**Finding the biaxial strain in its plane at which VClO (single layer) reaches a wanted band gap**

Here I determine the biaxial strain in its plane at which VClO (single layer) reaches a band gap of 2.510 eV, within 0.006 eV, by calculation with HSE06 in VASP. The geometries come from a prior relaxation with r2SCAN. Only the following settings can be computed: 0, +1.2, +2.4 and +4.8 %.

Starting at 0 %, I get 2.458 eV. I began with the setting at the end of the range. The value there is too low, so the remaining candidates all lie on one side, and I continue with +2.4 %, which gives 2.538 eV. The straight line through the last two runs crosses the target at about +1.6 %. I therefore calculate at +1.2 %, the nearest setting, which yields 2.507 eV. This satisfies the tolerance, so no further run is needed.